# Finding the strain along [001] under uniaxial stress at which Si3GeSn2N8 (Pm) reaches a target density

The density of Si3GeSn2N8 (Pm) should come to 4.866 g/cm³, within 0.006 g/cm³. Calculations in VASP with r2SCAN show at which strain along [001] under uniaxial stress this happens. Runs are possible only at -2.4, -1.2, 0, +1.2 and +2.4 %.

We start at 0 % and get 4.850 g/cm³. Because stretching a crystal usually lowers its density, a value that is too low calls for a step toward −2.4 %. That run yields 4.908 g/cm³.

The last two runs, joined by a straight line, point to about −0.7 %. The next run, at −1.2 %, the nearest available setting, gives 4.878 g/cm³. The target, 4.866 g/cm³, falls between two neighbouring settings, −1.2 % and 0 %. Neither result lies within the tolerance, so no setting fits. −1.2 % comes nearest with 4.878 g/cm³. By linear interpolation, the target corresponds to about −0.7 %.